At what biaxial strain in the (0001) plane does the mean nearest-neighbour distance of LaAl2BiO6 (R32) come to 2.0333 Å, within 0.0020 Å? To answer this, we carried out PBEsol calculations with GPAW 26.7.0. Runs could be performed only at 0, +1, +2 and +3 %.

At 0 %, the first calculation yields 2.0108 Å.

Our value is too low. We know that stretching a crystal usually moves its atoms apart, so the next setting to try is +2 %, and it yields 2.0338 Å. With this, the target of 2.0333 Å is met within the tolerance, and the search is finished after two runs.